# Identifying a crystal with a prescribed maximum zone-centre phonon frequency without LO shift among crystals of three elements

Which of 10 crystals of three elements has a maximum zone-centre phonon frequency without LO shift of 300 cm⁻¹, within a tolerance of 20 cm⁻¹? To answer this, the maximum zone-centre phonon frequency without LO shift of individual candidates is calculated in turn with PBE in VASP 6.6.1.

Earlier calculations provide the bulk modulus for every candidate. These values are collected below.

```
candidate         structure  bulk modulus (GPa)
LiInSe               P4/mmm                24.2
NaLuO2             I4_1/amd               108.3
MgSnAs2                P3m1                43.2
Al3GaS6                  R3                93.0
Pb2TeSe              P4/mmm                41.9
CaTiO3     cubic perovskite               175.3
Sc3AlO6                  R3               180.8
Hf2In2O7               C2/m               108.5
SiSn3C4               P-43m               142.3
TaVC                   P3m1               233.8
```

Among crystals of three elements, a higher bulk modulus has generally been found to accompany a higher maximum zone-centre phonon frequency without LO shift in earlier results. The selection of candidates is guided accordingly. Starting with TaVC, the calculated maximum zone-centre phonon frequency without LO shift is 646 cm⁻¹. The result is above the target, which points to a crystal with a lower bulk modulus. For SiSn3C4, with a bulk modulus of 142.3 GPa, the value obtained is 671 cm⁻¹. With SiSn3C4, the result diverged from the target in spite of the rule of thumb, which suggests that more than the bulk modulus is involved. To lower the result, a candidate with a lower bulk modulus is selected, namely Pb2TeSe (41.9 GPa). It yields 77 cm⁻¹. A linear estimate from the last two results puts the target near a bulk modulus of 79.6 GPa. The closest remaining candidate is Al3GaS6 (93.0 GPa), which yields 385 cm⁻¹. This value is too high, so a crystal with a lower bulk modulus is considered next: MgSnAs2, whose bulk modulus is 43.2 GPa. It gives 309 cm⁻¹. This crystal is therefore the one that was sought, and the search ends after five runs.